Out of 10 crystals that contain iron, which has a density of states near the Fermi level of 0.959 states/eV per atom, within 0.030 states/eV per atom? I computed candidates one after another with PBE in GPAW 26.7.0.

Previous calculations provide the mean nearest-neighbour distance for each candidate, listed below.

\begin{tabular}{lrr}
\hline
candidate & structure & mean nearest-neighbour distance (Å) \\
\hline
MgFe2B2 & I4/mmm & 2.089 \\
Fe2NiPdB2 & Fmm2 & 2.197 \\
FeNiPtW & P4mm & 2.611 \\
GaFe3 & Fm-3m & 2.503 \\
Fe2NiPt & Cmmm & 2.605 \\
FeCu3 & Fm-3m & 2.511 \\
TiFeSn & half-Heusler & 2.614 \\
Fe3Co & Cu3Au type & 2.553 \\
K2LiFeH6 & P4/mmm & 1.947 \\
FePt5 & P-3m1 & 2.707 \\
\hline
\end{tabular}

The choice uses a trend from earlier results for crystals that contain iron: where the mean nearest-neighbour distance is larger, the density of states near the Fermi level is mostly higher too.

I started with Fe2NiPt. Its density of states near the Fermi level comes out as 0.632 states/eV per atom.

Too low. A larger mean nearest-neighbour distance should help, so the next candidate is FePt5, with a mean nearest-neighbour distance of 2.707 Å. It gives 1.250 states/eV per atom.

Linear estimate: the target sits at a mean nearest-neighbour distance near 2.659 Å. Of the remaining candidates, TiFeSn (2.614 Å) is closest, giving 0.983 states/eV per atom.

It matches 0.959 states/eV per atom, which ends the search after three runs.